**Determination of the biaxial strain in the (10-10) plane that gives Mg2Zn3O5 (R3m) a specified density**

The task is to determine the biaxial strain in the (10-10) plane at which the density of Mg2Zn3O5 (R3m) reaches 4.659 g/cm³, within 0.008 g/cm³. This is addressed by calculations with rigid-ion Morse in LAMMPS 22 Jul 2025. Calculations are available only at the following settings: -3, -2, -1 and 0 %.

An initial run is made at 0 % and gives 4.557 g/cm³.

The value so far is too low. Since stretching a crystal usually lowers its density, the next run uses -1 %, which gives 4.594 g/cm³.

The linear estimate based on the last two runs is approximately -2.8 %. The closest setting that can be used is -3 %, and it yields 4.675 g/cm³.

With the target enclosed by the values at -3 % and -1 %, the search continues at -2 %, which yields 4.634 g/cm³.

No setting is found. The target of 4.659 g/cm³ falls between the results of -3 % and -2 %, which are adjacent settings, and neither is within the tolerance. The result for -3 %, 4.675 g/cm³, is the closer of the two. Linear interpolation gives about -2.6 % as the setting that would meet the target.